Screening of crystals that contain gold for a target maximum zone-centre phonon frequency without LO shift

From 13 crystals that contain gold, a crystal with a maximum zone-centre phonon frequency without LO shift of 110 cm⁻¹, within 10 cm⁻¹, was sought. Each candidate was calculated individually with PBEsol in ABINIT 10.8.3.

The table below gives the volume per atom for each candidate, as obtained in previous calculations.

| candidate | structure | volume per atom (Å³) |
|---|---|---|
| AuW | CsCl type | 16.35 |
| RbAu | CsCl type | 32.90 |
| CsAu | CsCl type | 36.33 |
| GaAuO2 | R-3m | 11.94 |
| ZnAu | CsCl type | 15.28 |
| TiAu | CsCl type | 16.78 |
| Ga2Au | antifluorite | 18.80 |
| AuMo | CsCl type | 16.32 |
| Na3AuO | Pm-3m | 18.78 |
| MgAu | CsCl type | 17.30 |
| InAuSb2 | P3m1 | 31.08 |
| YAu | CsCl type | 22.35 |
| LiAu | CsCl type | 14.35 |

Among crystals that contain gold, earlier results showed that the maximum zone-centre phonon frequency without LO shift was mostly lower where the volume per atom was larger, and candidates were chosen accordingly. The first candidate was RbAu, for which the maximum zone-centre phonon frequency without LO shift came out as 73 cm⁻¹. Since the value fell short of the target, the next candidate had a smaller volume per atom. This was YAu (22.35 Å³), which gave 104 cm⁻¹. This crystal met the requirement, and the search ended after two runs.